# Matching a set ionisation energy among sheets that contain hafnium

Among 13 sheets that contain hafnium, the search looks for an ionisation energy of 7.19 eV, within 0.05 eV. Each candidate is calculated in turn with HSE06@PBE in GPAW 26.7.0. Structural relaxation used a different method, r2SCAN+D3(BJ).

The band gap of each candidate, known from earlier calculations:

```
candidate           form  band gap (eV)
Hf2Se3S         3 layers           1.35
ZrHf4Se10       2 layers           1.33
HfSe2           3 layers           1.31
HfSn2S6     single layer           1.94
Zr2HfSe6        3 layers           1.28
ZrHfSn2S8       2 layers           2.19
Hf2SnS6         2 layers           1.86
Hf3Se5S         2 layers           1.45
ZrHfSe3S        2 layers           1.34
ZrHfSe4         2 layers           1.29
Hf4Se3S5    single layer           1.75
ZrHf2Te2S4      2 layers           1.25
HfPt2S6         2 layers           2.23
```

Earlier results show a pattern for sheets that contain hafnium. Those with a larger band gap mostly also have a higher ionisation energy, which guides the next pick.

Calculated first, ZrHf2Te2S4 has an ionisation energy of 5.90 eV. Below the target. A larger band gap is tried with ZrHfSn2S8 (2.19 eV), which gives 7.19 eV. This is the crystal that was sought, and the search ends.